Selecting among films that contain tungsten by density of states near the Fermi level

Calculations with PBEsol in the unnamed plane-wave code are used to search 13 films that contain tungsten for one with a density of states near the Fermi level of 0.540 states/eV per atom, within 0.030 states/eV per atom. Only one candidate is calculated at a time.

The table below lists the mean nearest-neighbour distance of the candidates, taken from earlier calculations.

```
candidate	crystal structure	film	mean nearest-neighbour distance (Å)
NbWSi2C4(11-20)	P3m1	4.7 Å	1.89
W2C(010)	Pbcn	9.1 Å	2.07
VW3(010)	Cmmm	6.7 Å	2.64
Ta10NiRuW8(110)	–	9 Å, Ni at the surface	2.67
Nb2W(001)	I4/mmm	14.6 Å	2.74
TiWPC(11-20)	R3m	4.7 Å	2.18
WMo4C5(010)	Amm2	14.5 Å	2.14
WMo2(010)	C2/m	8.9 Å	2.65
CuWO4(010)	P2/c	5.5 Å	1.86
Ta2NbWMo2(010)	Cmm2	6.9 Å	2.72
W4Mo(0001)	R-3m	9.1 Å	2.57
TiW2(100)	Fmmm	7.8 Å	2.58
TiW(010)	Cmmm	4.5 Å	2.60
```

Earlier results for films that contain tungsten show that those with a larger mean nearest-neighbour distance mostly have a higher density of states near the Fermi level. This is used to guide the choice of the next candidate.

For Ta2NbWMo2(010), taken first, the density of states near the Fermi level comes out as 0.953 states/eV per atom.

The value lies above the target. A candidate with a smaller mean nearest-neighbour distance is therefore needed, and TiWPC(11-20), with 2.18 Å, is calculated, giving 0.555 states/eV per atom.

This crystal is therefore the one sought, and the search is ended.